## Finding the biaxial strain in the (001) plane that gives ZnTe (zinc blende) a chosen Poisson's ratio

The aim here is a Poisson's ratio of 0.317 for ZnTe (zinc blende), to within 0.001, by adjusting the biaxial strain in the (001) plane. Each trial is a calculation with PBEsol in Quantum ESPRESSO 7.5. The calculations can only be carried out at a fixed set of settings, namely -3.6, -2.4, -1.2 and 0 %.

We begin at 0 %, which gives 0.299. The first run already used a setting at one end of the available range, and its result came out too low. That leaves only settings on one side to try, so the next run uses -1.2 %. It gives 0.307. If the result changed in a straight line, the target would lie at about -2.7 %. The run at -2.4 %, the nearest available setting, gives 0.317. The target of 0.317 has now been reached closely enough, and the search finishes after three runs.